## Selection from crystals of space group P6_3/mmc for a given minimum direct gap

Search among 11 crystals of space group P6_3/mmc for a minimum direct gap of 2.04 eV within 0.08 eV, calculating one candidate at a time with PBE in FLEUR. Geometries come from an earlier relaxation with LDA.

Mean atomic mass is known for all candidates and listed here:

\begin{tabular}{lr}
\hline
candidate & mean atomic mass (u) \\
\hline
PbTe & 167 \\
Zr2SN2 & 49 \\
AlCuO2 & 31 \\
InCuO2 & 53 \\
Rb2Te & 100 \\
GaCuO2 & 41 \\
MgO & 20 \\
K3Bi & 82 \\
CuScO2 & 35 \\
MgTe & 76 \\
ScN & 29 \\
\hline
\end{tabular}

The choice is guided by earlier results for crystals of space group P6_3/mmc: where the mean atomic mass is higher, the minimum direct gap is mostly smaller.

First candidate: K3Bi, minimum direct gap 0.24 eV. The value lies below the target, and a candidate with a lower mean atomic mass is taken: MgO (20 u), which gives 3.59 eV. Linear estimate from the last two results: mean atomic mass about 49 u. Closest remaining is Zr2SN2, at 49 u, giving 1.64 eV. By a straight line through the last two points, the target lies near 43 u in mean atomic mass. GaCuO2 (41 u) is nearest and gives 1.89 eV. That is too low, so the next candidate has a lower mean atomic mass: CuScO2, with 35 u. It gives 2.34 eV. For the wanted crystal, the search rule and the results so far give a mean atomic mass between 35 u and 41 u. All untried candidates lie outside this range, so the search ends without a match. GaCuO2 came closest, at 1.89 eV.